The search covers 15 crystals that contain iodine, with a target effective hole mass of 1.3 mₑ and a tolerance of 0.1 mₑ. The effective hole mass of one candidate at a time is calculated with PBE in VASP. Values of minimum direct gap for all candidates are available from previous calculations:

```
candidate,structure,minimum direct gap (eV)
NaAg4I5,C2/m,1.3
In2Tl2IBr2Cl,P4mm,1.6
Cu5AgI6,Pm,1.1
RbAgI2,P-3m1,2.2
RbAgIBr,R3m,2.2
TlI,zinc blende,2.8
K3ICl2,P-6m2,3.4
CsNiI3,P6_3/mmc,0.8
Tl2SnPbI6,P4/m,1.1
Cs2InAuI6,Pmn2_1,0.3
K2Au2I3Br3,Fmm2,0.6
CsSnIBrCl,P4/mmm,0.4
CsRbMg2I6,P-6m2,3.2
Na3I2Br,P-3m1,3.4
Cu2HgI4,I-42m,0.6
```

In earlier results for crystals that contain iodine, the effective hole mass is mostly larger when the minimum direct gap is larger. This relation is used to select the next candidate. The calculation for K2Au2I3Br3, chosen first, gives an effective hole mass of 0.2 mₑ. This is below the target, so the next candidate has a larger minimum direct gap: RbAgI2, with a minimum direct gap of 2.2 eV. It gives 1.0 mₑ. The linear estimate from the last two results is a minimum direct gap of about 2.8 eV. TlI, with 2.8 eV, is the nearest remaining candidate. Its result is 1.2 mₑ. TlI meets the target with 1.2 mₑ, after three runs.